I looked for the strain along [100] under uniaxial stress that brings the mean nearest-neighbour distance of PbCl2 (Pnma) to 2.8439 Å, within 0.0006 Å, using PBEsol in the unnamed plane-wave code. Only -1.6, -0.8, 0, +0.8 and +1.6 % are available as settings for the runs, so intermediate values can't be checked directly.

The first setting tried is 0 %, which gives 2.8483 Å. The value is above the target, but a single run doesn't show the direction. A second run at -0.8 % gives 2.8508 Å. Drawing a straight line through the last two results puts the target at roughly +1.41 %. The closest available setting, +1.6 %, gives 2.8428 Å. With the target bracketed by 0 % and +1.6 %, the next setting is +0.8 %, between them. That gives 2.8456 Å. No setting hits the target here. +0.8 % and +1.6 % are neighbours, and 2.8439 Å lies between their results, but neither lands within the tolerance. The closest is +1.6 %, with 2.8428 Å. A straight line between the two results reaches 2.8439 Å at about +1.29 %.